Tuning GaIn2Te2Se (Immm) to a set transverse strain through the strain along [010] under uniaxial stress

For GaIn2Te2Se (Immm), the strain along [010] under uniaxial stress is changed until the transverse strain comes to 0.612 %, within 0.060 %. Method: PBEsol. Program: VASP. Runs are available only at -3, -1.5, +1.5 and +3 %.

First run: +3 %, giving -0.589 %. Current value: too low. It is known that a crystal that is stretched in one direction usually shrinks across it. That points to +1.5 %, which gives -0.299 %. A straight line through the two latest runs meets the target at about -3.2 %. At -3 %, the nearest setting, the run gives 0.650 %. This is within the tolerance. The search ends.